# Searching crystals that contain cadmium for a target effective electron mass

Among 9 crystals that contain cadmium, the question is which has an effective electron mass of 0.443 mₑ, within 0.010 mₑ. To answer it, candidates are calculated in turn with PBEsol in CP2K. Previous calculations provide the band gap of each candidate. They are listed in the table below.

```
candidate           band gap (eV)
CdPbSe2 (P3m1)                0.7
MgAl4CdO8 (F-43m)             3.4
CdPbSeS (R3m)                 0.5
CsCdBr2Cl (P4/mmm)            0.8
CsCdBrCl2 (P4/mmm)            1.1
MnCdCu2Cl6 (R3)               1.5
CdTeO4 (Pmn2_1)               1.0
Cd4Te2SeS (Amm2)              0.3
Sc2CdO4 (R3m)                 2.9
```

For crystals that contain cadmium, previous results suggest a simple guide: where the band gap is larger, the effective electron mass is mostly larger as well. The candidates are picked with this in mind.

First calculated is CsCdBrCl2, and the result is 0.197 mₑ. That is too low, so the next candidate has a larger band gap: Sc2CdO4, with 2.9 eV. It gives 0.438 mₑ. This crystal is the one that was looked for, so the search ends here.